This search goes through 11 films with (100) faces that contain oxygen to find an electron affinity of 4.313 eV, within 0.200 eV. We calculate the electron affinity with HSE06 in VASP for one crystal at a time. PBE provides the relaxed crystal structures that these calculations start from. Earlier calculations provide the following values of the band gap for the candidates.

```
candidate       crystal structure                     film  band gap (eV)
WO3(100)                   P4/ncc                   13.4 Å          2.150
TiO2(100)                    C2/m                   11.8 Å          4.380
Zr2Ti2SO7(100)                  –    8 Å, S at the surface          4.194
ZrHfO4(100)                 I-4m2                    6.0 Å          5.232
Na6PbO5(100)                 I4mm                   11.7 Å          0.826
VAlO4(100)                  I-4m2                    7.4 Å          2.734
Zr3Hf2O10(100)                  –   9 Å, Hf at the surface          4.494
TiSnO4(100)                 I-4m2                    7.8 Å          4.159
ZrO2(100)                P4_2/nmc                   16.3 Å          4.996
NbCuO3(100)                  C2/m                    5.1 Å          3.102
Ga2O3(100)                      –  12 Å, Ga at the surface          3.776
```

Earlier results for films with (100) faces that contain oxygen guide the search. In these crystals, the electron affinity is mostly smaller when the band gap is larger. For Zr3Hf2O10(100), the first candidate, the calculated electron affinity is 1.642 eV. A smaller band gap should raise the value, so we try VAlO4(100) (2.734 eV) and find 6.398 eV. Joining the last two results by a straight line, we expect the target at a band gap of about 3.506 eV. Ga2O3(100), at 3.776 eV, lies nearest and gives 4.477 eV. This crystal is therefore the one the search looks for.